Sought: the thickness of a film with (101) faces at which BaSrCl4 (P4/mmm) has an ionisation energy of 7.00 eV, within 0.01 eV. Calculations with PBE in VASP. The structures used had been relaxed with PBEsol. Runs are possible only at 4.1, 8.2, 12.3 and 16.3 Å.

The first run, at 8.2 Å, gives 7.05 eV.

Too high. One run does not show which way to go, so a second run at 12.3 Å: 7.10 eV.

That step moved away from the target. At 4.1 Å, on the other side, the result is 7.00 eV.

That matches 7.00 eV within tolerance, and the search stops here, after three runs.